A Young's modulus of 70 GPa, to within 4 GPa, is sought among 12 crystals with the cubic perovskite structure. One candidate at a time is calculated with PET-MAD-S 1.6 in UPET 0.3.1.

For each candidate, the formation energy from earlier calculations is given in the table below.

| candidate | formation energy (eV/atom) |
|---|---|
| CsHgF3 | -2.226 |
| BaLiH3 | -0.613 |
| CsMgF3 | -3.477 |
| LiCdF3 | -2.345 |
| KMgF3 | -3.605 |
| CsPbI3 | -1.320 |
| KBaF3 | -3.229 |
| KPtF3 | -1.788 |
| KGeI3 | -0.956 |
| TlPbI3 | -0.759 |
| CsZnF3 | -2.774 |
| CsCdF3 | -2.751 |

Earlier results for crystals with the cubic perovskite structure show that a higher formation energy mostly goes with a lower Young's modulus. This is used to guide the choice of candidates. A first calculation is made for CsPbI3, giving 19 GPa. The value falls short of the target. Next, CsZnF3 is chosen for its lower formation energy (-2.774 eV/atom), and 92 GPa is obtained. By a straight line through the last two points, the target lies near a formation energy of -2.336 eV/atom. LiCdF3, with -2.345 eV/atom, comes closest and gives 53 GPa. A straight line through the last two results puts the target at a formation energy of about -2.532 eV/atom. Of the remaining candidates, CsCdF3 comes nearest (-2.751 eV/atom) and gives 70 GPa. This is the crystal that was sought, and the search ends after four runs.